The biaxial strain in the (110) plane at which the strain normal to the plane of AlGa2Sb2N (I-4m2) reaches -2.31 %, within 0.20 %, is determined from PET-MAD-S 1.6 calculations performed with UPET. The accessible settings were limited to -2, -1, +1 and +2 %, and no intermediate values were considered.

At +1 %, a value of -1.17 % is obtained.

The value obtained so far was too high. Since a crystal that is stretched in a plane usually gets thinner across it, the search was moved to +2 %, where -2.30 % was obtained.

This result is within the tolerance, so the search was concluded.